Screening elemental crystals by shear modulus

Here the question is which of 11 elemental crystals reaches a shear modulus of 12.63 GPa, within 2.00 GPa. We answer it by calculating one candidate after another with SevenNet-0 in SevenNet. For each candidate, earlier calculations already provide the volume per atom. The following table summarises these values.

```
candidate,volume per atom (Å³)
Te (Pm-3m),32.736
Pd (hcp),15.470
Bi (Pm-3m),35.267
Co (fcc),10.925
Ti (bcc),17.196
Ta (bcc),18.303
Ge (diamond),23.770
Ir (fcc),14.581
Pd (fcc),15.469
Pt (hcp),15.736
Pt (fcc),15.751
```

The choice follows a trend from earlier results for elemental crystals: those with a larger volume per atom mostly have a lower shear modulus.

The search starts with Pt (fcc), whose shear modulus comes out at 47.04 GPa. To bring the result down, the next candidate is Ge, whose volume per atom of 23.770 Å³ is larger. It gives 11.52 GPa. This meets the target of 12.63 GPa, so this crystal is the one sought.